The question here is which of 14 crystals of four elements has a shear modulus of 88.8 GPa, within 3.0 GPa. We calculate the shear modulus one candidate at a time, with PET-OMat-S in UPET 0.3.1.

Each candidate's volume per atom is known from previous calculations and is listed below.

```
candidate,structure,volume per atom (Å³)
SrCa5Li3Pt3,Cm,28.53
Al2In3Sb3P2,Imm2,29.72
AlGaSbN,Pmm2,18.98
HfTiVN3,Imm2,10.21
Zn2CdHgS4,P1,23.19
Li6MnCoN4,I222,9.03
SnPb3Te2S2,P4/mmm,31.10
GaCuSeS,Cc,20.77
Co2Ni2PdPt3,Amm2,13.33
CaMgCo4S8,F-43m,17.66
Cs2ZnPbBr6,P4/mmm,37.76
Mg4ZnCd3Te8,R3m,34.54
YAg2B2C,I4/mmm,13.82
Al2Ga2Se3S3,P1,24.48
```

Among crystals of four elements, a larger volume per atom has mostly gone with a lower shear modulus in earlier results, and the search uses this to choose candidates.

1. For SrCa5Li3Pt3, the first candidate, we get 13.4 GPa.
2. Since we fell short, the next choice is HfTiVN3, with a smaller volume per atom of 10.21 Å³. Its result is 127.2 GPa.
3. From the last two results, a linear estimate gives a volume per atom of about 16.39 Å³. CaMgCo4S8, at 17.66 Å³, is the closest remaining candidate, and the calculation gives 30.4 GPa.
4. Drawing a straight line through the two latest results, we expect the target near a volume per atom of 13.17 Å³. The closest remaining candidate is Co2Ni2PdPt3 (13.33 Å³), which gives 89.7 GPa.

The result lies within the tolerance, which makes this crystal the answer.